The goal is the biaxial strain in the (0001) plane at which InAs (wurtzite) has a mean nearest-neighbour distance of 2.5999 Å, to within 0.0020 Å. Each run uses GFN1-xTB in tblite. The available settings are -4.5, -3, -1.5 and 0 %. No others can be computed.

Start at 0 %. This gives 2.6328 Å. Current value: too high. Because stretching a crystal usually moves its atoms apart, we move to -1.5 %. Result: 2.6152 Å. The linear estimate from the last two runs is about -2.8 %. We take -3 %, the nearest available, and obtain 2.5997 Å. That is within the tolerance, so no further run is needed. Total: three runs.